The task is to identify, from 10 crystals that contain arsenic, a crystal whose density equals 5.291 g/cm³ within 0.060 g/cm³. I proceed candidate by candidate, calculating the density with GFN1-xTB in tblite. The following table shows the mean atomic mass for each candidate, known in advance.

```
candidate            mean atomic mass (u)
Al3GaAsP3 (Amm2)                     39.8
Al4Ga3As3P4 (R3m)                    47.6
AlGa7As8 (P3m1)                      69.7
Al3InAs2P2 (Pmm2)                    50.9
Al2Ga4SbAs2P3 (Cm)                   58.1
Al3InAs2P2 (C2)                      50.9
Ga4SbAs2P (P-42m)                    72.7
In4AsP3 (Cm)                         78.4
Ga3BAs4 (P3m1)                       65.0
AlGa2InSbAs3 (Pmm2)                  78.5
```

Among crystals that contain arsenic, a higher mean atomic mass has mostly gone together with a higher density in earlier results, and I let this guide my choice.

The search starts with Al3InAs2P2 (Pmm2). Its density is 3.731 g/cm³. As the value is too low, I went on to AlGa2InSbAs3, whose mean atomic mass of 78.5 u is higher. The calculation gives 5.292 g/cm³. That matches the target of 5.291 g/cm³, and the search among the crystals is complete.